This experiment searches 14 crystals that contain yttrium for a band gap of 1.05 eV, allowing 0.20 eV either way. Each candidate is calculated separately with PBE, using CP2K 2026.2. Known values of the mean atomic mass for the candidates are as follows.

| candidate | mean atomic mass (u) |
|---|---|
| Y2ScAlO6 (R3) | 34.57 |
| Cs2YAuCl6 (Fm-3m) | 76.44 |
| LiY3Se2S3 (P-62m) | 58.64 |
| Lu2YBiO6 (P4/mmm) | 74.38 |
| YTaO4 (I4_1/amd) | 55.64 |
| LaY2AlO6 (Cm) | 43.97 |
| LaYCl6 (P-6) | 55.06 |
| YGa3Pt (I-4m2) | 98.63 |
| YScGa2N4 (Cm) | 41.17 |
| YMn6Ge2Sn4 (P6/mmm) | 79.89 |
| NaYF4 (R-3m) | 31.31 |
| YAl4N5 (Immm) | 26.69 |
| YScAl2O6 (P-3m1) | 28.38 |
| NaYSe2 (R-3m) | 67.46 |

In earlier results for crystals that contain yttrium, those with a higher mean atomic mass mostly had a smaller band gap. This trend is used to decide which candidate to try next.

Y2ScAlO6 is calculated first, and its band gap is 4.37 eV.

The result lies above the target, which points to a higher mean atomic mass. The next candidate is NaYSe2, with 67.46 u, and it gives 1.92 eV.

A straight line through the last two results puts the target at a mean atomic mass of about 79.14 u. Of the remaining candidates, YMn6Ge2Sn4 comes nearest (79.89 u), and it gives 0.00 eV.

Joining the last two results by a straight line gives a mean atomic mass of roughly 73.09 u for the target. The nearest candidate left is Lu2YBiO6 (74.38 u), and it gives 0.00 eV.

The search ends here without a match. From the results so far and the rule that guided the search, the wanted crystal should have a mean atomic mass between 67.46 u and 74.38 u, but none of the untried candidates falls in that range. The closest result was that of NaYSe2, with 1.92 eV.